Calculations with PBEsol in VASP 6.6.1 were used to determine the pressure for which ScGaCu2O4 (P-3m1) reaches an electronic permittivity of 6.27, within 0.01. The available runs are restricted to 0, 3, 6 and 12 GPa, and intermediate settings were not computed.

A first calculation at 0 GPa yields 6.06. With the first run at an extreme setting giving too low a value, there was only one way to go, and 3 GPa was run next, giving 6.11. A straight line through the last two runs reaches the target at about 12.6 GPa. The nearest available setting is 12 GPa, which gives 6.26. At 12 GPa we obtain 6.26, close enough to 6.27, and the search is complete after three runs.

For reference, the runs just described are summarised below in the order in which they were performed.

| pressure (GPa) | electronic relative permittivity |
|---|---|
| 0 | 6.06 |
| 3 | 6.11 |
| 12 | 6.26 |